The aim is to find the pressure at which the density of Cd4Te3Se (R3m) reaches 6.4 g/cm³, within 0.1 g/cm³. This is determined from PET-OMat-S+D3(BJ) calculations in UPET. Only the following settings can be computed: 0, 2, 4 and 6 GPa.

At 0 GPa, the first calculation gives 5.7 g/cm³. The next run uses 2 GPa and gives 6.0 g/cm³. It was chosen because the value so far is too low and pressure raises the density.

The linear estimate from the last two runs is about 4.7 GPa. The closest setting that can be run is 4 GPa, and it gives 6.2 g/cm³. Fitting a straight line to the last two results puts the target near 6.0 GPa. The run is made at 6 GPa, the nearest available setting, giving 6.4 g/cm³. The result lies close enough to the target of 6.4 g/cm³, so no further run is needed.